**Screening crystals that contain vanadium for a target volume per atom**

This entry searches 13 crystals that contain vanadium for a volume per atom of 7.6 Å³ within 0.3 Å³, calculating one candidate at a time by PBEsol in VASP. I list the candidates with their mean atomic mass, which is known in advance.

| candidate | structure | mean atomic mass (u) |
|---|---|---|
| VZn7Te8 | F-43m | 95.6 |
| VN | rock salt | 32.5 |
| VMo | Cmmm | 73.4 |
| VWC2 | R-3m | 64.7 |
| VH | NiAs type | 26.0 |
| LiV | CsCl type | 28.9 |
| VS2 | CdI2 type | 38.4 |
| VW3 | Fm-3m | 150.6 |
| VSi2 | I4/mmm | 35.7 |
| VMn | CsCl type | 52.9 |
| Ba2V3Tl5O12 | R-3m | 74.6 |
| LiLa2VO6 | Fm-3m | 43.2 |
| VH | rock salt | 26.0 |

Earlier results for crystals that contain vanadium show that those with a higher mean atomic mass mostly have a larger volume per atom, and I use this to guide the choice. I start with VW3 and obtain 15.0 Å³. To bring the value down I take VZn7Te8, whose mean atomic mass of 95.6 u is lower. It yields 28.2 Å³. Contrary to the rule of thumb, VZn7Te8 lands further from the target. The mean atomic mass evidently does not decide everything, and the search goes on. Since the result lies above the target, I choose a candidate with a lower mean atomic mass. It is VH (NiAs type) (26.0 u), and the result is 7.7 Å³. This crystal fits 7.6 Å³, and it ends the search after three runs.